## Which share of Zr replaced by Hf gives ZrMn2 (P6_3/mmc) the wanted lattice parameter a

PBEsol calculations in the unnamed plane-wave code are used to find the share of Zr replaced by Hf that gives ZrMn2 (P6_3/mmc) a lattice parameter a of 4.836 Å. A result within 0.001 Å counts as a match. Calculations can be run at 0, 25, 75 and 100 % and at no other settings.

At 100 %, the first result is 4.830 Å.

The search began at the end of the range. That first value was too low. So the remaining settings all lie on one side. Next comes 75 %, which gives 4.836 Å.

This is within the tolerance of the target. The search ends.